We look for a mean nearest-neighbour distance of 2.3167 Å, within 0.0200 Å, among 11 crystals of space group P4mm. One crystal is calculated at a time. The method is PBEsol, and the program is VASP 6.6.1. The table below gives the known mean atomic mass of every candidate.

| candidate | mean atomic mass (u) |
|---|---|
| Mg2ZnCuO4 | 30.19 |
| Ba3HfTi2O9 | 55.35 |
| GaInSbAs | 95.31 |
| CaIn2Si2 | 65.18 |
| BaTiO3 | 46.64 |
| MgCu | 43.93 |
| Cs2LiAgCl4 | 65.30 |
| Ta5Co11 | 97.06 |
| Al5Ni2IrRu2 | 64.67 |
| TaVSi2As2 | 72.98 |
| BaYMnCuO5 | 47.19 |

Candidates are chosen with one trend in mind. In earlier results for crystals of space group P4mm, those with a higher mean atomic mass mostly show a larger mean nearest-neighbour distance.

Candidate one is Al5Ni2IrRu2. Its calculated mean nearest-neighbour distance is 2.5213 Å. The result is above the target. The next candidate should have a lower mean atomic mass. That is BaYMnCuO5, at 47.19 u, which gives 2.0544 Å. From a straight line through the last two results, the mean atomic mass should be about 57.01 u. Ba3HfTi2O9, with 55.35 u, is the nearest one left. It gives 2.1619 Å. The search stops with no crystal found. To fit, a crystal would need a mean atomic mass of at least 55.35 u and at most 64.67 u. This follows from the results of three runs and from the rule used to pick candidates. No remaining candidate has such a mean atomic mass. The nearest value came from Ba3HfTi2O9, which has 2.1619 Å.